Finding the biaxial strain in its plane for a set mean nearest-neighbour distance in ZrTiP2Cl2 (single layer)

At which biaxial strain in its plane does the mean nearest-neighbour distance of ZrTiP2Cl2 (single layer) come to 2.4975 Å, within 0.0010 Å? Calculations with PBEsol in VASP answer this. Only the settings 0, +0.5, +1 and +2 % are available for this search.

The search begins at 0 %, which yields 2.4862 Å. The current value is too low. It is known that stretching a crystal usually moves its atoms apart. This points the search to +0.5 %, and the run there gives 2.4921 Å. A straight line through the last two runs reaches the target at about +0.96 %. The nearest available setting is +1 %, and it gives 2.4981 Å. This result is close enough to 2.4975 Å, and the search ends after three runs.